To find the biaxial strain in the (010) plane at which Si2GeSnO8 (Imm2) has a band gap of 3.059 eV (within 0.060 eV), I ran PBEsol calculations in the unnamed plane-wave code. The set of possible settings is fixed: -2, -1, 0, +1 and +2 %.

The first run, at 0 %, gives 2.600 eV. That is too low, and one run does not show which way to go, so the second run is at -2 %. It gives 3.179 eV.

With the target between the values at -2 % and 0 %, the next setting is -1 %. The result there is 2.889 eV. Settings -2 % and -1 % are neighbours, and their results enclose 3.059 eV. Neither is close enough. The nearest result is 3.179 eV, from -2 %. Drawing a straight line between the two, the target would be reached near -1.6 %.